We look for the strain along [110] under uniaxial stress that brings the uniaxial stress of Ta5Ge3 (I4/mcm) to 1.801 GPa, to within 0.300 GPa, with PBE calculations run in the unnamed plane-wave code. No setting other than -1, -0.5, +0.5 and +1 % can be run.

The first run, at +0.5 %, gives 1.343 GPa.

So far the result is too low, and more stretching needs more tensile stress. The search therefore moves to +1 % and obtains 2.643 GPa.

Neither +0.5 % nor +1 %, two neighbouring settings, gives a result within the tolerance, although 1.801 GPa lies between their results. +0.5 % comes closest with 1.343 GPa. The interpolated setting is about +0.68 %.